Task: find the biaxial strain in the (001) plane at which the minimum optical phonon frequency of Pt2Si (I4/mmm) reaches 115.93 cm⁻¹, within 2.00 cm⁻¹. We answer this with PBEsol calculations in VASP. You can run the calculation at -3, -1.5, 0, +1.5 and +3 %, but at no other setting.

At +1.5 %, the first run gives 143.94 cm⁻¹. The value is too high. We do not yet know the direction. A second run at 0 % gives 136.89 cm⁻¹. We draw a straight line through the last two results. It meets the target at about -4.5 %. We run at -3 %, the closest setting we have, and get 116.34 cm⁻¹. This lies within the tolerance. The search took three runs.